Calculations with PET-MAD-S 1.6, performed in UPET 0.3.1, were used to establish at which strain along [11-20] under uniaxial stress the transverse strain of HfTiCN (R3m) came to 0.230 % within a tolerance of 0.020 %. Only the settings -1, -0.5, +0.5 and +1 % were accessible to the calculations.

At +1 %, the initial calculation yielded -0.225 %.

The current value was too low, and because a crystal that is stretched in one direction usually shrinks across it, the search turned to the side this implied. At +0.5 % the result was -0.115 %.

A linear estimate from the last two runs placed the target near -1.07 %. The run was made at the closest available setting, -1 %, and gave 0.218 %.

The value was within the tolerance, so the search concluded after three runs.